## The density of Sr2SnO4 (I4/mmm) as a function of biaxial strain in the (100) plane

The question is which biaxial strain in the (100) plane gives Sr2SnO4 (I4/mmm) a density of 5.648 g/cm³, within 0.020 g/cm³. Runs at several settings with PET-OMAD-S in UPET 0.3.1 answer it. For reference, the available settings are -2, -1, 0, +1 and +2 %, and no others.

We begin at 0 %, which gives 5.767 g/cm³. The current value is too high. From physics, stretching a crystal usually lowers its density, so the search steps to +1 %. This gives 5.682 g/cm³. The target is still ahead in the same direction. A run at +2 % gives 5.598 g/cm³. Between +1 % and +2 %, two adjacent settings, the result passes the target of 5.648 g/cm³ without landing within the tolerance. The nearer one is +1 %, which gives 5.682 g/cm³. A linear estimate places the target at about +1.4 %.